Determination of the share of Cl replaced by Br that gave KLaCl4 (R-3m) the wanted maximum zone-centre vibration frequency

At which share of Cl replaced by Br does the maximum zone-centre vibration frequency of KLaCl4 (R-3m) come to 182 cm⁻¹, within 4 cm⁻¹? PET-MAD-S 1.6+D3(BJ) calculations in UPET were used to find out. Runs were restricted to 25, 50, 75 and 100 %.

A first calculation at 50 % returned 224 cm⁻¹. Too high. A further run at 75 % was made to establish the direction and returned 184 cm⁻¹. With 184 cm⁻¹ at 75 %, the target was reached. The search was closed after two runs.